Finding the biaxial strain in the (001) plane that gives Mg3As2 (Pn-3m) a chosen density

For Mg3As2 (Pn-3m), the question is which biaxial strain in the (001) plane brings the density to 3.120 g/cm³ within 0.005 g/cm³. Calculations with PET-OMat-S+D3(BJ) in UPET were used to find out. The calculations were limited to the settings 0, +0.8, +1.6 and +2.4 %. Any answer therefore refers to one of these values rather than to a point in between.

At 0 %, the first calculation gives 3.217 g/cm³. It is known that stretching a crystal usually lowers its density. As the result up to this point was too high, this pointed towards +1.6 %, which gave 3.150 g/cm³. The last two runs, joined by a straight line, point to about +2.32 %. At +2.4 %, the closest setting to that, the value is 3.118 g/cm³. Since this is within the tolerance, the search stopped at this point, having taken three runs.